## Which share of Ga replaced by Al gives Ga4SbAs2P (P-42m) the right volume per atom

So, for Ga4SbAs2P (P-42m): which share of Ga replaced by Al brings its volume per atom to 24.420 Å³, to within 0.006 Å³? We'll work it out with PBE, using the unnamed plane-wave code. We can only run it at 0, 25, 50, 75 and 100 %, so those are the settings to pick from.

At 50 %, the result is 24.397 Å³. That's too low, and from one run we can't tell which way to go, so we try 75 %. It gives 24.370 Å³. A linear estimate based on the last two runs says about 29 %. The nearest setting we have is 25 %, giving 24.420 Å³. This is close enough to 24.420 Å³, within the tolerance, so the search is done after three runs.